Using the unnamed code with r2SCAN, candidates among 11 crystals that contain tellurium are calculated one by one until one has a band gap of 2.71 eV, within 0.08 eV.

Candidates with their known mean atomic mass:

```
candidate           mean atomic mass (u)
Ba2CuTe3 (P-6)                    120.17
MgZnHgTe3 (P3m1)                  112.18
PtPb3Te2Se2 (Pm)                  153.73
AlCu2AgTe4 (I-42m)                 96.54
ZnHg3Te2SeS (Cm)                  129.17
ZnCd3Te4 (P-43m)                  114.13
Mg4TeS3 (Pm)                       40.12
HgPbTeSe (P3m1)                   153.59
MgZn2Te3 (Pmm2)                    89.64
ScCuTe2 (I-42d)                    90.93
GeTe (wurtzite)                   100.11
```

Among crystals that contain tellurium, a higher mean atomic mass mostly goes with a smaller band gap, according to earlier results. The choice follows this. Beginning with PtPb3Te2Se2 gives 0.19 eV. The result is below target. Next comes Mg4TeS3, whose mean atomic mass is lower at 40.12 u, and it gives 2.67 eV. This is the crystal that was looked for, so the search stops here.